# BN (Fmm2): adjusting number of layers to reach a given electron affinity

I ask at which number of layers the electron affinity of BN (Fmm2) reaches 1.66 eV, within 0.04 eV, and answer it with r2SCAN calculations in VASP 6.6.1. The structures used here had been relaxed beforehand with rev-vdW-DF2, not with the method of the calculations themselves. Only the settings 1, 2, 3 and 4 layers are open to calculation.

At 1 layer the result is 0.80 eV.

The first run used a setting at one end of the available range, and its result was too low. Only the settings on one side of it are left, so I run 2 layers next. It gives 1.28 eV.

The last step went the right way but not far enough, so I go on to 3 layers. It gives 1.54 eV.

That moved toward the target without reaching it. I continue in the same direction to 4 layers and get 1.67 eV.

This result lies close enough to 1.66 eV, and the search ends after four runs.